Calculations with MACE 0.3.16, using MACE-MPA-0+D3(BJ), are performed candidate by candidate in order to find which of 11 crystals of space group Pmn2_1 has a mean nearest-neighbour distance of 1.7366 Å, within 0.0300 Å. The following table lists the known mean atomic mass of all candidates.

```
candidate  mean atomic mass (u)
ZrGeO4                    37.98
CdSeO4                    42.56
VReTeS3                   76.82
AlGaO3                    28.94
HfSiO4                    45.10
Ga2SbP                    73.05
HfGeO4                    52.52
CdSe4S                    76.73
CdAg2GeS4                 66.13
HfSnO4                    60.20
HgCdSe2                  117.74
```

In earlier results for crystals of space group Pmn2_1, the mean atomic masses and mean nearest-neighbour distances have mostly risen together, a higher mean atomic mass usually meaning a larger mean nearest-neighbour distance. The selection follows this pattern.

Starting with Ga2SbP, one obtains a mean nearest-neighbour distance of 2.4305 Å. The next candidate, AlGaO3, has a lower mean atomic mass, namely 28.94 u, since the last result was too high. Its value is 1.7500 Å. This is the crystal that was sought, and the search ends after two runs.